**Matching a wanted effective hole mass in Nb2MoO8 (Cmm2) by changing the biaxial strain in the (001) plane**

The task is to find the biaxial strain in the (001) plane at which Nb2MoO8 (Cmm2) has an effective hole mass of 2.293 mₑ, within 0.010 mₑ. I use MGGAC calculations in VASP for it. I relaxed the crystal structures beforehand with HSE06, a different method from the one behind these values. I can run the calculations at 0, +1, +2 and +3 % and at no other settings.

At 0 %, the first run comes out at 2.251 mₑ.

A value below the target came from the very first run, which used an extreme setting. Only the settings on the opposite side are left, and +1 % is tried next, giving 2.300 mₑ. That result is close enough to 2.293 mₑ, and the search ends after two runs.